## Thickness of a film with (100) faces as a control on the band gap of SnO2 (rutile)

At which thickness of a film with (100) faces would the band gap of SnO2 (rutile) come to 1.57 eV, within 0.02 eV? We answered this with PBE+D3(BJ) runs in VASP. Before these calculations, the crystal structures were relaxed with PBE. Only the settings 4.8, 7.2, 9.6 and 12 Å were accessible to the calculations.

The search began at 12 Å, with a result of 1.32 eV.

With the first run at one end of the range and its value too low, the remaining settings all lay on one side. We ran 7.2 Å next and obtained 1.57 eV.

It was within the tolerance, so the search stopped there.